The target is a band gap of 4.1 eV, within 0.1 eV. The candidates are 11 crystals of two elements. Each is calculated in turn with LDA in CP2K. The crystal structures were relaxed beforehand with PBEsol.

Below, each candidate appears with its known mean atomic mass.

```json
[
  {"candidate": "MgO (zinc blende)", "mean atomic mass (u)": 20.2},
  {"candidate": "InSb (wurtzite)", "mean atomic mass (u)": 118.3},
  {"candidate": "FeSb (Cmcm)", "mean atomic mass (u)": 88.8},
  {"candidate": "MnO (R-3m)", "mean atomic mass (u)": 35.5},
  {"candidate": "SiGe (R-3m)", "mean atomic mass (u)": 50.4},
  {"candidate": "Si7Ge (Cm)", "mean atomic mass (u)": 33.7},
  {"candidate": "Al3Cu2 (I4/mmm)", "mean atomic mass (u)": 41.6},
  {"candidate": "Al3Ag (C2/m)", "mean atomic mass (u)": 47.2},
  {"candidate": "Si3N4 (P6_3/m)", "mean atomic mass (u)": 20.0},
  {"candidate": "Cr2O3 (R-3c)", "mean atomic mass (u)": 30.4},
  {"candidate": "Ni4N (P-43m)", "mean atomic mass (u)": 49.8}
]
```

Earlier results for crystals of two elements show a pattern. Those with a higher mean atomic mass mostly have a smaller band gap. This guides the choice. First candidate: Al3Cu2, with a band gap of 0.0 eV. The value is too low. We choose Si3N4, whose mean atomic mass is lower, at 20.0 u. It returns 4.1 eV. That is the crystal we wanted. The search took two runs.